Aim: to find which of 11 bismuth-doped crystals has a change in volume per atom of 0.872 %, within 0.100 %. The change in volume per atom is calculated with PBEsol in the unnamed code, one candidate at a time.

Earlier calculations give the following values of distance to the site's neighbours for the candidates.

```
candidate   crystal structure                                                              defect  mean distance to neighbours (Å)
Si2GeSnC2               I-4m2                                          Bi-doped, cell of 30 atoms                             2.53
HgZnTe2                 I-42d                                          Bi-doped, cell of 32 atoms                             2.74
Hf2CN                   P-3m1                                          Bi-doped, cell of 36 atoms                             2.45
ThRh2Si2               I4/mmm                                          Bi-doped, cell of 25 atoms                             2.67
Cu3Sn                P6_3/mmc                                          Bi-doped, cell of 24 atoms                             2.82
NiCu2SnSe4                I-4                                          Bi-doped, cell of 32 atoms                             2.75
CdTe              zinc blende                                          Bi-doped, cell of 32 atoms                             2.81
Nb2N                    P-31m                                          Bi-doped, cell of 27 atoms                             2.45
Si2Ge2SnC                P3m1  Bi-doped, −2% biaxial strain in the (0001) plane, cell of 24 atoms                             2.57
Cr4InCuSe8              F-43m                                          Bi-doped, cell of 28 atoms                             2.68
SiO2                   P3_221                                          Bi-doped, cell of 27 atoms                             2.10
```

Earlier results for bismuth-doped crystals show that those with a larger distance to the site's neighbours mostly have a smaller change in volume per atom. This guides the choice of candidates. Candidate 1: Bi-doped SiO2. Result: 6.848 %. Since the value lies above the target, Bi-doped CdTe is chosen for its larger distance to the site's neighbours of 2.81 Å. Its result is 0.346 %. On a linear estimate the target corresponds to a distance to the site's neighbours of about 2.75 Å. Among those left, Bi-doped NiCu2SnSe4 lies closest with 2.75 Å. Its result is 0.912 %. This crystal meets the target of 0.872 %, which concludes the search after three runs.